Which of 10 crystals of space group Cmcm has a maximum zone-centre phonon frequency without LO shift of 357 cm⁻¹, within 10 cm⁻¹? This was determined by calculating the maximum zone-centre phonon frequency without LO shift of one candidate at a time in UPET with PET-OMat-S.

From earlier calculations, volume per atom is available for every candidate and is given in the table below.

\begin{tabular}{lr}
\hline
candidate & volume per atom (Å³) \\
\hline
ZrCuAgS3 & 18.8 \\
Li2AgSb & 20.8 \\
K4Bi3 & 44.2 \\
SrPdS2O & 19.2 \\
Na9Pb4 & 30.5 \\
CrB & 8.3 \\
CeFeNiSi & 16.2 \\
Cs2PdAs2 & 35.8 \\
K4As3 & 34.2 \\
K4Sb3 & 41.3 \\
\hline
\end{tabular}

Since earlier results for crystals of space group Cmcm show that a lower maximum zone-centre phonon frequency without LO shift is mostly found together with a larger volume per atom, the candidates were chosen accordingly.

The search begins with K4As3. Its maximum zone-centre phonon frequency without LO shift comes out as 237 cm⁻¹. Too low a value is obtained, so the search moves to a smaller volume per atom. Na9Pb4, at 30.5 Å³, gives 166 cm⁻¹. Contrary to the rule of thumb, Na9Pb4 moved the result away from the target. Volume per atom alone does not decide the outcome, and the search goes on. To bring the result up, SrPdS2O was tried, having a smaller volume per atom of 19.2 Å³. It gives 489 cm⁻¹. From a straight line through the two most recent results, a volume per atom of about 23.8 Å³ is expected to meet the target. Li2AgSb, with 20.8 Å³, is nearest among those left and yields 350 cm⁻¹. This crystal is thus the one that was sought, found after four runs.